For Ba2ZrHfO6 (P4/mmm), we want a band gap of 3.798 eV (within 0.004 eV) and ask which biaxial strain in the (110) plane gives it. Calculations with SCAN in VASP were used to find out. Only the settings -2.4, -1.6, -0.8 and 0 % were possible for the runs.

We started at −2.4 % and got 3.755 eV. The value from the first run, at the extreme setting, was too low. With only one direction left to go, we moved on to −0.8 %. This run gave 3.825 eV. A linear estimate based on the last two runs gives about −1.42 %. We ran −1.6 %, as close to that as possible, and obtained 3.798 eV. We stopped here, since this result is within the tolerance. In total the search took three runs.